This part of the work searches over thickness of a film with (11-20) faces for MgBeO2 (P3m1) until its ionisation energy matches 6.81 eV to within 0.01 eV, using HSE06@PBE calculations in GPAW. For the geometry, we relied on structures relaxed earlier with PBEsol. We can carry out the calculations at 4.5, 7.5, 10.5 and 13.5 Å, and at no other settings.

At 10.5 Å, the starting point, the result is 6.58 eV. That is too low, and one run doesn't tell us which way to go, so we tried 4.5 Å next. It gives 6.80 eV. This meets the target of 6.81 eV within the tolerance, and the search is finished.